# Adjustment of share of Mg replaced by Ca to reach a set band gap for MgTe2 (Pa-3)

The question was at which share of Mg replaced by Ca the band gap of MgTe2 (Pa-3) would be 1.74 eV, with a tolerance of 0.01 eV. It was answered by runs with PBE in VASP. Structural relaxation had been carried out earlier with a different method, r2SCAN. The runs were restricted to the following settings: 0, 25, 50, 75 and 100 %.

At 75 %, the starting point, the result was 1.70 eV.

The result fell short of the target, but one run alone did not indicate the direction. A second run at 50 % gave 1.40 eV.

Since the value had moved away from the target, 100 %, on the other side, was tried next and gave 1.76 eV.

No setting met the tolerance. The target of 1.74 eV fell between the results for the neighbouring settings 75 % and 100 %, yet both missed it. 100 % came closest, at 1.76 eV. Linear interpolation between the two placed the target at about 92 %.